A prescribed mean nearest-neighbour distance for AsP (R3m) and the share of P replaced by Sb required to reach it

The aim is to find the share of P replaced by Sb that brings the mean nearest-neighbour distance of AsP (R3m) to 2.452 Å, within 0.007 Å. This is done by a sequence of calculations with PBEsol in VASP. The settings open to calculation are restricted to 0, 25, 50, 75 and 100 %.

The search is begun at 50 %, where 2.487 Å is obtained. This exceeds the target, but one run alone does not reveal how the value responds to the setting. A second run at 100 % gives 2.744 Å. The change was in the wrong sense, and the setting is therefore moved to the other side, to 0 %, where 2.432 Å is obtained. Since the target falls between the values obtained at 0 % and 50 %, a run at 25 %, which lies between these settings, follows. The result is 2.465 Å. The target of 2.452 Å lies between the results for the neighbouring settings 0 % and 25 %, but neither result falls within the tolerance. The closest is obtained at 25 %, with 2.465 Å. A linear interpolation between the two results reaches the target at about 15 %.